We seek the biaxial strain in the (0001) plane at which the density of Al2GaAs2P (P3m1) reaches 3.912 g/cm³ within 0.010 g/cm³, using calculations with GFN1-xTB in tblite 0.8.0. Runs exist for -3.6, -2.4, -1.2 and 0 % and for no other setting.

The calculation at -2.4 % comes first and gives 3.947 g/cm³. 0 % is chosen next because the value is too high and stretching a crystal usually lowers its density. It gives 3.815 g/cm³. A linear estimate from the last two runs puts the target at about -1.8 %. The nearest setting available is -1.2 %, which gives 3.880 g/cm³. No setting meets the tolerance. The target 3.912 g/cm³ lies between the results for the neighbouring settings -2.4 % and -1.2 %, and neither is close enough. The closest is -1.2 %, with 3.880 g/cm³. Linear interpolation reaches the target at about -1.8 %.